Which of 14 crystals that contain mercury has a Fermi velocity of 3.0 ×10⁵ m/s, within 0.3 ×10⁵ m/s? The Fermi velocity is calculated for one candidate at a time with PBE+D3(BJ) in CP2K 2026.2. For all candidates, the mean atomic mass is known in advance, as given in the following table.

```
candidate  structure  mean atomic mass (u)
Ag2HgSi        F-43m                111.10
Ag2HgBi        F-43m                156.33
Hg2PBr          R-3m                128.01
Ag2HgGe        F-43m                122.24
Ag2HgSn        F-43m                133.76
Hg2NF            R3m                108.55
Hg2AsBr         P3m1                139.00
Hg2AsI          P3m1                150.75
Hg2PF            R3m                112.79
HgBiO2          R-3m                110.39
Hg2AsF          P3m1                123.78
Hg2AsBr         R-3m                139.00
InHg2         I4/mmm                172.00
HgCdTe2        P-6m2                142.05
```

The choice of the next candidate follows a tendency seen in earlier results for crystals that contain mercury, where a higher mean atomic mass mostly goes with a higher Fermi velocity.

The search begins with Ag2HgBi. Its Fermi velocity is 8.1 ×10⁵ m/s. With the result above the target, we continue with Hg2AsF, whose mean atomic mass is lower at 123.78 u. It gives 6.2 ×10⁵ m/s. Since the result is too high, the next candidate should have a lower mean atomic mass. We choose Hg2NF, with 108.55 u, and obtain 2.8 ×10⁵ m/s. This value agrees with the target of 3.0 ×10⁵ m/s within the tolerance, so this crystal is the one looked for.